**Screening crystals of space group F-43m by formation energy**

The aim is to find, among 15 crystals of space group F-43m, one with a formation energy of -1.94 eV/atom to within 0.10 eV/atom. Each candidate was calculated in turn with LDA in SIESTA.

Earlier calculations give the mean nearest-neighbour distance of each candidate:

```
candidate   mean nearest-neighbour distance (Å)
BaSrScTaO6                                2.154
CsRbW4S12                                 2.491
MgTiGaIr                                  2.657
Zr5SiN8                                   2.000
HfAlIrRu                                  2.675
InNi2Cu                                   2.523
CuSO4                                     1.544
Co4NiCuS8                                 2.176
HfTlIrRu                                  2.777
LiMgPtSn                                  2.764
HfInIrRu                                  2.753
LiYCu4                                    2.576
BaCaScTaO6                                2.146
TiSiO4                                    1.648
BaSrHfTiO6                                2.135
```

Going by earlier results for crystals of space group F-43m, candidates with a larger mean nearest-neighbour distance should mostly have a higher formation energy, so the choice is made on that basis. First up is Co4NiCuS8: its formation energy comes out at -0.71 eV/atom. The value is too high, so the next candidate, TiSiO4, has a smaller mean nearest-neighbour distance (1.648 Å). It yields -3.13 eV/atom. The last two results, taken on a straight line, point to a mean nearest-neighbour distance near 1.908 Å. Next is Zr5SiN8, closest at 2.000 Å. It gives -1.92 eV/atom. That identifies the crystal sought, and no further candidates are needed.